We searched for the share of S replaced by Se that brought the formation energy of Mg2GaAgS4 (Pmn2_1) to -0.8265 eV/atom, within 0.0080 eV/atom, using PBEsol calculations performed with VASP 6.6.1. The grid of settings comprised 0, 37.5, 50, 87.5 and 100 % only.

The first run, at 0 %, gave -0.9723 eV/atom. A value that was too low came from the first run, which used an extreme setting. The remaining settings all lay on one side, so 50 % was taken next, with a result of -0.8908 eV/atom. According to a linear estimate based on the last two runs, the target lay at about 89 %. The next run was therefore made at 87.5 %, giving -0.8281 eV/atom. The result met the target of -0.8265 eV/atom within the tolerance, so no further runs were made.